# Finding a target effective electron mass among crystals that contain gallium

Which of 10 crystals that contain gallium has an effective electron mass of 0.51 mₑ, within 0.01 mₑ? We calculate the effective electron mass for one candidate at a time with LDA in Quantum ESPRESSO 7.5. The crystal structures come from a prior relaxation with PBEsol. From earlier calculations, the band gap of every candidate is already known:

\begin{tabular}{lrr}
\hline
candidate & structure & band gap (eV) \\
\hline
Li2AlGaTe4 & I-4 & 1.6 \\
MgGa2O4 & spinel & 3.3 \\
Li3Al2GaO6 & C2/m & 5.2 \\
LiGaC & P6\_3/mmc & 1.1 \\
GaBN2 & P3m1 & 3.4 \\
AlGa2B3N6 & P31m & 3.7 \\
GaPO4 & P3\_121 & 4.5 \\
Al2GaInO6 & R3 & 3.2 \\
AlGaIn2O6 & P-6m2 & 1.8 \\
GaB3P4 & P-43m & 0.3 \\
\hline
\end{tabular}

For crystals that contain gallium, earlier results indicate that the band gap and the effective electron mass mostly rise together. The search therefore picks candidates by their band gap.

The first candidate is GaB3P4, with an effective electron mass of 0.23 mₑ. Too low, so we turn to GaBN2, whose band gap of 3.4 eV is larger. It gives 0.40 mₑ. Since the value is too low, the next choice is GaPO4, with a larger band gap of 4.5 eV. The calculation returns 0.50 mₑ. This crystal is the one the search looks for, so the search ends here.